## Determination of the share of Se replaced by S that gives MoSe2 (single layer) a prescribed mean nearest-neighbour distance

For MoSe2 (single layer), the share of Se replaced by S is sought at which the mean nearest-neighbour distance equals 2.391 Å, within 0.005 Å. Calculations with PET-OMAD-S, carried out in UPET, provide the answer. It should be understood that results can be obtained solely at 0, 16.7, 50, 83.3 and 100 %.

At 50 %, the starting point, the result is 2.430 Å.
This is too high. Since a single run does not show in which direction to proceed, a second run is made at 0 %. It gives 2.514 Å.
A linear estimate from the last two results places the target near 73 %. The run is therefore made at 83.3 %, the closest setting available, and yields 2.403 Å.
On a linear estimate from the preceding two runs, the target should be met near 92 %. The next run is at 100 %, the nearest setting available, and gives 2.390 Å.
This result agrees with the target of 2.391 Å within the tolerance, and the search ends after four runs.